**Determination of the biaxial strain in the (100) plane yielding a specified minimum direct gap for Sc2Ge2O7 (C2/m)**

The question is at which biaxial strain in the (100) plane the minimum direct gap of Sc2Ge2O7 (C2/m) comes to 4.419 eV, within 0.010 eV. It was answered by calculations with PBEsol using SIESTA 5.4.2. Relaxation of the crystal structures had been carried out with HSE06 before these calculations. The settings available for the runs are limited to -1.5, -0.75, 0, +0.75 and +1.5 %.

A first run was made at −0.75 % and gave 4.495 eV. The result exceeds the target. Since one run cannot indicate the direction, a further run was made at −1.5 %, which yielded 4.517 eV. A linear estimate from the last two runs places the target near +1.84 %. The run was made at +1.5 %, the closest setting available, and gave 4.302 eV.

A straight line through the last two runs reaches the target at about −0.13 %. The nearest available setting, 0 %, gave 4.449 eV. Since the target falls between the values obtained at 0 % and +1.5 %, the next run was placed at +0.75 %, giving 4.383 eV. Between 0 % and +0.75 %, two neighbouring settings, the target of 4.419 eV is passed, but neither result lies within the tolerance. The nearer one belongs to 0 % and amounts to 4.449 eV. On a straight line between the two, the target would be reached at about +0.34 %.